This search goes through 10 crystals that contain oxygen, calculating the effective electron mass of each in turn with PBE+D3 in GPAW 26.7.0, until one reaches 0.29 mₑ within 0.02 mₑ. Prior to these calculations, PBEsol was used to relax the structures. Listed below is the band gap for each candidate, taken from earlier calculations.

```json
[
  {"candidate": "Mg2ZnCdO4 (P3m1)", "band gap (eV)": 0.9},
  {"candidate": "Mg4ZnCdO6 (P1)", "band gap (eV)": 2.0},
  {"candidate": "GeSn3O8 (C2/m)", "band gap (eV)": 1.0},
  {"candidate": "MgZnGa4O8 (F-43m)", "band gap (eV)": 2.9},
  {"candidate": "AlGa2InO6 (R3)", "band gap (eV)": 2.7},
  {"candidate": "Si3GeO8 (C2)", "band gap (eV)": 4.9},
  {"candidate": "Li4GeSn3N4O4 (P1)", "band gap (eV)": 2.0},
  {"candidate": "Mg3Zn2CdO6 (P1)", "band gap (eV)": 1.7},
  {"candidate": "Ca4Sb2O (I4/mmm)", "band gap (eV)": 0.9},
  {"candidate": "Si3CO8 (C2)", "band gap (eV)": 6.0}
]
```

Guiding the choice is a trend from earlier results for crystals that contain oxygen: those with a larger band gap mostly have a larger effective electron mass.

First up: GeSn3O8, with an effective electron mass of 0.19 mₑ. With the value too low, Mg4ZnCdO6 is tried next for its larger band gap of 2.0 eV. Result: 0.29 mₑ. That matches the target of 0.29 mₑ, so this is the crystal the search was looking for. Total: two runs.